**Finding the biaxial strain in the (001) plane that gives Mg2CdO3 (Immm) a chosen in-plane stress**

For Mg2CdO3 (Immm), we look for the biaxial strain in the (001) plane at which the in-plane stress equals -9.31 GPa within 0.90 GPa. Each run uses PBEsol in VASP 6.6.1. Our calculations admit no settings other than -3, -1.5, +1.5 and +3 %.

We start the search at +3 %, which gives 8.29 GPa. So far the value is too high. Given that more stretching needs more tensile stress, the search turns to -1.5 %, where the calculation yields -4.74 GPa.

A straight line through the two latest runs meets the target near -3.1 %. The closest setting on offer is -3 %. It returns -9.91 GPa. The result is close enough to the target of -9.31 GPa, so no further run is needed.

For reference, the next table gathers all of these runs in the sequence in which they were performed.

| strain (%) | in-plane stress (GPa) |
|---|---|
| 3 | 8.29 |
| -1.5 | -4.74 |
| -3 | -9.91 |